Among 13 crystals that contain titanium, we seek one whose elastic constant C33 equals 210 GPa within 20 GPa. The elastic constant C33 is computed with PET-OMAD-S in UPET 0.3.1, for a single candidate per run. Previous calculations provide the formation energy of all candidates, and we summarise them in the table that follows.

\begin{tabular}{lrr}
\hline
candidate & structure & formation energy (eV/atom) \\
\hline
TiTa2NbC4 & I-4m2 & -0.782 \\
HfTiGe2 & R-3m & -0.597 \\
TiMoCN & P3m1 & -0.646 \\
TiAl4Cu & P4/nmm & 0.058 \\
Hf4Ti2CN5 & P-3m1 & -1.667 \\
Ti2NbRu3 & P4/mmm & -0.564 \\
TiPbN2 & P4/nmm & -0.738 \\
Ti3Sn3N8 & P-6 & -0.594 \\
Ti6AlInC2 & P4/mmm & -0.640 \\
TiTaWC3 & I4mm & -0.546 \\
TiCu & P3m1 & 0.057 \\
HfTiWC3 & P3m1 & -0.666 \\
TiMo2N & P4/nmm & -0.897 \\
\hline
\end{tabular}

For crystals that contain titanium, earlier results indicate that the elastic constant C33 is mostly lower when the formation energy is higher. The next candidate is chosen with this in mind.

1. The first candidate is HfTiWC3. Its elastic constant C33 comes out as 462 GPa.
2. Since we are above the target, we move to a higher formation energy. TiCu, at 0.057 eV/atom, gives 202 GPa.

That meets the target of 210 GPa, so the search stops with this crystal.